Among 8 crystals of two elements, the one with an effective hole mass of 0.307 mₑ, within 0.040 mₑ, is sought. The effective hole mass is calculated for one candidate at a time, with PBEsol in the unnamed code. Earlier calculations give the following values of band gap for the candidates.

| candidate | band gap (eV) |
|---|---|
| Ga2Se3 (P6_122) | 1.1 |
| TiO2 (P4_2/mnm) | 1.9 |
| Ga2O3 (R-3c) | 2.7 |
| Cu2S (P4_32_12) | 0.6 |
| CdS (wurtzite) | 1.1 |
| GeO2 (rutile) | 1.6 |
| Li2S (antifluorite) | 3.2 |
| CdS (zinc blende) | 1.0 |

It has been found for crystals of two elements that, where the band gap is larger, the effective hole mass is mostly larger as well. This guides the search.

For Li2S, taken first, an effective hole mass of 0.697 mₑ is found.

This is too high. So a crystal with a smaller band gap is taken next: Ga2O3, with 2.7 eV. It gives 1.351 mₑ.

The result for Ga2O3 moved away from the target. This goes against the rule of thumb. So the band gap is not all that counts. The search is continued. As the result is too high, we proceed to GeO2, whose band gap of 1.6 eV is smaller. The calculation gives 1.274 mₑ.

Too high a value is found. Next comes CdS (zinc blende), whose band gap is smaller, at 1.0 eV. The result is 0.272 mₑ.

This crystal is accordingly the one looked for, and no further crystals are examined.